## A search of crystals of four elements for a given minimum direct gap

Among 13 crystals of four elements, one is to be found whose minimum direct gap equals 4.53 eV within a tolerance of 0.10 eV. The candidates are calculated one after another, with r2SCAN in VASP 6.6.1. All structures used here had been relaxed beforehand, with PBEsol.

Values of mean atomic mass, already available for all candidates, are listed here.

```
candidate    structure  mean atomic mass (u)
GaTlTeSe          Fmmm                120.17
TiSn3Se2S6          C2                 62.86
Mg2ZnCdSe4        P3m1                 67.79
AlIn3Sb2As2         Pm                 95.60
LaSc2BiO6        P-3m1                 53.38
AlIn2Sb2P        I-4m2                 88.52
Zr2SiGeO8         P3m1                 34.26
Na2NbBiO6          R-3                 44.39
MgCdSeS           Pmm2                 61.94
Ba3Zr2HfO9        Cmmm                 61.13
NaLaZr2O6        Fm-3m                 44.03
NaLaMg4Bi4        P2/m                109.50
CsNaGeBr6        F-43m                 78.66
```

Among crystals of four elements, a higher mean atomic mass has mostly been found to go with a smaller minimum direct gap. The choice of candidates is guided accordingly. Na2NbBiO6 is calculated first. The result is 1.83 eV. A value below the target calls for a crystal with a lower mean atomic mass. The choice falls on Zr2SiGeO8 (34.26 u), which yields 4.46 eV. This crystal meets the target within the tolerance, and no further candidates are examined after two runs.